To find the biaxial strain in the (010) plane at which FeCo7 (Fmmm) has a mean nearest-neighbour distance of 2.51 Å (within 0.01 Å), I ran EAM calculations in LAMMPS 22 Jul 2025. Only -3, -2, -1 and 0 % are available as settings for the runs.

Starting at −1 %, the result is 2.48 Å. So far the value is too low. The next setting follows from the fact that stretching a crystal usually moves its atoms apart, which points to 0 %. Its result is 2.51 Å. That result is within the tolerance of the target, which ends the search.